Among crystals that contain aluminium, a crystal with the wanted bulk modulus

Which of 12 crystals that contain aluminium has a bulk modulus of 83.9 GPa, within 6.0 GPa? To answer this, we run revPBE+D3(BJ) calculations in CP2K 2026.2, one candidate at a time. The table below lists the mean nearest-neighbour distance for each candidate, taken from earlier calculations.

```
candidate  structure  mean nearest-neighbour distance (Å)
Al3As2P         P3m1                                2.385
AlSb       rock salt                                2.819
AlN         wurtzite                                1.874
AlIn2As3        P3m1                                2.529
AlAs       rock salt                                2.591
AlIn2Sb3        P3m1                                2.728
AlP        rock salt                                2.476
AlSb        wurtzite                                2.642
Al2AsP           R3m                                2.364
InAlSb2        P-4m2                                2.697
AlBSb2         P-4m2                                2.404
AlInO3           R32                                1.976
```

Earlier results for crystals that contain aluminium show that those with a larger mean nearest-neighbour distance mostly have a lower bulk modulus. I use this to guide the choice.

For the first candidate, AlIn2Sb3, we obtain 47.7 GPa.

With the result below the target, we turn to a smaller mean nearest-neighbour distance. The candidate AlIn2As3 has a mean nearest-neighbour distance of 2.529 Å and gives 62.5 GPa.

Because the result is too low, we move to a smaller mean nearest-neighbour distance and choose AlBSb2 (2.404 Å). Its result is 74.2 GPa.

We fit a straight line to the last two results and obtain a mean nearest-neighbour distance of about 2.300 Å for the target. The closest remaining candidate, Al2AsP with 2.364 Å, gives 84.4 GPa.

This matches 83.9 GPa within the tolerance, so the search ends here after four runs.